For LaS (rock salt), the share of S replaced by Se is varied until the volume per atom equals 27.04 Å³ within 0.10 Å³. Each run is an r2SCAN calculation in VASP. Runs are available only at the following settings: 0, 25, 50, 75 and 100 %.

The search starts at 100 %, which gives 28.40 Å³. The extreme setting used first gave a value above the target, so the search continues on one side only, with 75 %. The result is 27.69 Å³.

From a straight line through the two latest results, the target falls at roughly 52 %. The closest available setting is 50 %. It yields 26.97 Å³. The target of 27.04 Å³ is met within tolerance, and the search stops here.